### Tuning the volume per atom of Hf5C2N3 (I4/mmm) by strain along [001] under uniaxial stress

This entry determines the strain along [001] under uniaxial stress at which the volume per atom of Hf5C2N3 (I4/mmm) reaches 11.579 Å³, within 0.020 Å³, using PBEsol calculations in VASP 6.6.1. Runs exist for -2.4, -1.2, 0, +1.2 and +2.4 % only.

A first calculation at 0 % returns 11.689 Å³. The value so far is too high. Since stretching a crystal usually gives it more volume, the next setting is -1.2 %, on the side this points to. It gives 11.590 Å³. With that, the result lies within the tolerance, and the search stops after two runs.